At which share of As replaced by N does the bulk modulus of GaAs (zinc blende) reach 132.8 GPa, within 6.0 GPa? We answer this with PET-OMAD-S calculations in UPET 0.3.1. Runs are possible only at 0, 25, 50, 75 and 100 %, so the answer is limited to these settings.

Starting from 100 %, the calculation returns 179.3 GPa.

Run one was made at the edge of the available settings. Its value was too high, which leaves settings on one side only. Setting 75 % comes next and gives 132.4 GPa. This is within the tolerance, so the search stops here.